# Locating the pressure at which CuAsBr4 (C2/m) attains a target lattice parameter b

Using the unnamed code at the PBE+D3(BJ) level, we search for the pressure at which CuAsBr4 (C2/m) attains a lattice parameter b of 3.736 Å, to within 0.002 Å. Runs are available exclusively at 0, 0.5, 1 and 1.5 GPa, and no intermediate settings were examined.

Starting at 0 GPa, we obtain 3.762 Å. The result to date is too high. It is established that pressure usually shortens the lattice parameters, so the search continues with 0.5 GPa, for which a value of 3.749 Å is obtained. A straight line through the last two runs reaches the target at approximately 1.00 GPa. The nearest available setting, 1 GPa, gives 3.737 Å. As this matches 3.736 Å within the tolerance, the procedure is complete after three runs.